### Finding the biaxial strain in the (001) plane at which MnCoNi6 (P4/mmm) reaches a target density

The task is to tune the biaxial strain in the (001) plane for MnCoNi6 (P4/mmm) until its density is 9.163 g/cm³, give or take 0.010 g/cm³. Each run is a PBEsol calculation in Quantum ESPRESSO 7.5. Runs are possible only at -1.6, -0.8, 0, +0.8 and +1.6 %.

The search begins at -1.6 %, where the value is 9.227 g/cm³. The current result is too high. We know that stretching a crystal usually lowers its density. So we move to -0.8 %. The result there is 9.157 g/cm³. That is close enough to 9.163 g/cm³. We stop here.